A search is made among 12 single layers for an electron affinity of 5.478 eV, within 0.070 eV. One candidate at a time is calculated, with rev-vdW-DF2 in VASP 6.6.1.

Values of band gap from earlier calculations are given for each candidate in the table below.

\begin{tabular}{lr}
\hline
candidate & band gap (eV) \\
\hline
PbBi2Te4 & 1.02 \\
PtO2 & 1.65 \\
W3Se4S2 & 1.67 \\
CrSBr & 0.47 \\
V2NiO6 & 0.92 \\
Cd3Br4Cl2 & 3.31 \\
LiAgReI6 & 0.37 \\
Cu2WS4 & 1.60 \\
BiIO & 1.51 \\
WMo2Se6 & 1.52 \\
InI & 2.28 \\
WMoTe2Se2 & 1.28 \\
\hline
\end{tabular}

Previous results for single layers indicate that a larger band gap mostly comes with a smaller electron affinity. Candidates were chosen with this in mind.

The search starts with WMo2Se6, for which an electron affinity of 3.948 eV is obtained. The value lies below the target. A smaller band gap is therefore sought, and LiAgReI6, at 0.37 eV, gives 5.435 eV. This crystal meets the target. The search was completed in two runs.